### Searching crystals that contain arsenic for a target Debye temperature

Which of 13 crystals that contain arsenic reaches a Debye temperature of 184 K, to within 9 K? Candidates are calculated in turn with SevenNet-0 in SevenNet 0.13.0.

Earlier calculations give the volume per atom of each candidate, listed in the table below.

```
candidate,volume per atom (Å³)
Al3As2P (I-4m2),22.548
In2AsP (Pmn2_1),27.795
Al2AsP (P3m1),22.153
AlIn2As3 (Cm),27.489
InAs (wurtzite),29.634
Al3GaCd4As4S4 (R3m),24.471
InAs (zinc blende),29.658
B6Sb5As (P3m1),17.629
GaAs (rock salt),19.216
KAsO2 (R-3m),14.425
ZnSnSbAs (I2_12_12_1),29.187
Ga5As4P (Imm2),23.108
Sn4As3P (Pm-3m),24.021
```

The choice is guided by earlier results for crystals that contain arsenic: in these, a larger volume per atom mostly comes with a lower Debye temperature.

B6Sb5As comes first and gives 351 K. With the result above the target, the search moves to a larger volume per atom and takes In2AsP (27.795 Å³), which gives 233 K. Since the result exceeds the target, the next choice is InAs (zinc blende), whose volume per atom of 29.658 Å³ is larger. It yields 189 K. This crystal meets the target of 184 K, so the search ends after three runs.